Target: minimum direct gap equal to 0.31 eV within 0.06 eV, among 10 films that contain gallium. Method r2SCAN, code VASP 6.6.1, one candidate per run. The table lists the mean nearest-neighbour distance for each candidate, from previous calculations.

| candidate | crystal structure | film | mean nearest-neighbour distance (Å) |
|---|---|---|---|
| Al2Ga3As5(100) | I-4m2 | 8.0 Å | 2.43 |
| MgScGa(110) | half-Heusler | 9.0 Å | 2.75 |
| AlGa2As3(010) | Imm2 | 6.0 Å | 2.44 |
| Al2GaSbAs2(100) | I-4m2 | 4.2 Å | 2.43 |
| Ga2AsN(11-20) | P3m1 | 3.6 Å | 1.98 |
| GaB2As3(100) | Imm2 | 3.6 Å | 2.06 |
| Ga5As2P3(100) | C2 | 17.5 Å | 2.40 |
| Al2GaInSb4(010) | Cm | 11.0 Å | 2.68 |
| GaAlAs2(010) | Cm | 4.0 Å | 2.39 |
| Ga3AlN4(010) | Cm | 6.3 Å | 1.86 |

In films that contain gallium, the mean nearest-neighbour distance and minimum direct gap have mostly moved in opposite directions in earlier results: a larger mean nearest-neighbour distance, a smaller minimum direct gap. That is used to pick the next candidate. I started with Al2GaInSb4(010). Result: 0.96 eV. Too high. Moving to a larger mean nearest-neighbour distance, I ran MgScGa(110) (mean nearest-neighbour distance 2.75 Å) and got 0.30 eV. This crystal meets the target within the tolerance. Total: two runs.